# Search over share of In replaced by Ga for a chosen mean nearest-neighbour distance of In4TeSeS2 (P3m1)

Which share of In replaced by Ga brings the mean nearest-neighbour distance of In4TeSeS2 (P3m1) to 2.6453 Å, give or take 0.0100 Å? The answer comes from PBE+D3(BJ) calculations in the unnamed code. At present, the runs are limited to 0, 37.5, 62.5, 75 and 100 %.

The search opens with a run at 75 %, which gives 2.5088 Å. One run cannot show the direction, and this one came out too low. The next run, at 62.5 %, gives 2.5281 Å. Moving the same way, only further, the next run is at 0 % and gives 2.6501 Å. With the target of 2.6453 Å met within the tolerance, the search ends. The value of 2.6453 Å itself would fall at about 2.5 %, by interpolation between the runs.